**The formation energy of crystals of space group P-6 that contain nitrogen and the search for a match**

We want a crystal with a formation energy of -1.08 eV/atom, to within 0.01 eV/atom, from a list of 10 crystals of space group P-6 that contain nitrogen. The calculations, with SevenNet-0 in SevenNet, go one candidate at a time.

The starting point is the mean nearest-neighbour distance of each candidate, which earlier calculations have already supplied:

\begin{tabular}{lr}
\hline
candidate & mean nearest-neighbour distance (Å) \\
\hline
NbMo2N3 & 2.0386 \\
TaVN2 & 2.0384 \\
ZrTa2Nb2MoN6 & 2.0896 \\
Hf3Ge3N8 & 1.9174 \\
ZrTaVN3 & 2.1373 \\
TiTaVN3 & 2.0329 \\
TaNbN2 & 2.0921 \\
HfTaVN3 & 2.1230 \\
Hf3Ta2WN6 & 2.1458 \\
Ta5NbN6 & 2.0968 \\
\hline
\end{tabular}

In earlier results for crystals of space group P-6 that contain nitrogen, the mean nearest-neighbour distance and the formation energy have mostly moved in opposite directions, so that a larger mean nearest-neighbour distance meant a lower formation energy. The search follows this trend.

For Hf3Ge3N8, tried first, the formation energy is -0.77 eV/atom. This is too high, so the next candidate should have a larger mean nearest-neighbour distance: TiTaVN3, with 2.0329 Å. It gives -1.06 eV/atom. Joining the last two results with a straight line points to a mean nearest-neighbour distance near 2.0409 Å. The closest remaining candidate is NbMo2N3, at 2.0386 Å, which yields -0.41 eV/atom. The result for NbMo2N3 moved away from the target, against the rule of thumb, so the mean nearest-neighbour distance is not all that counts. The search goes on. To bring the value down toward the target, we take Hf3Ta2WN6, with a larger mean nearest-neighbour distance of 2.1458 Å. Its result is -1.08 eV/atom. The value now falls within the accepted range around the target, so this is the crystal the search was after.